**The lattice parameter a of Os (hcp) as a function of pressure**

We want to find the pressure at which Os (hcp) has a lattice parameter a of 2.7173 Å, to within 0.0006 Å. The calculations use PBEsol in VASP. Calculations can be done at 0, 1.5, 3, 4.5 and 6 GPa and at no other settings.

The first run, at 0 GPa, gives 2.7296 Å.

So far the result is too high. We know that pressure usually shortens the lattice parameters. That points us to 1.5 GPa, and this run gives 2.7264 Å.

The last two runs, joined by a straight line, point to roughly 5.8 GPa. We take 6 GPa, the nearest option, which gives 2.7171 Å.

That meets the target, so we stop after three runs.